The question here is at which biaxial strain in the (001) plane the minimum direct gap of SnSiO4 (Cmmm) reaches 2.311 eV, within 0.010 eV. We answer it with PBEsol calculations in GPAW. The available settings are limited to -1.5, -1, -0.5 and 0 %.

We start at 0 % and get 2.144 eV. The value from the first run, made at one end of the range of settings, is too low. The remaining candidates all lie on one side of it. Taking -1 % next, we get 2.306 eV. The result falls within the tolerance, so the search is finished after two runs.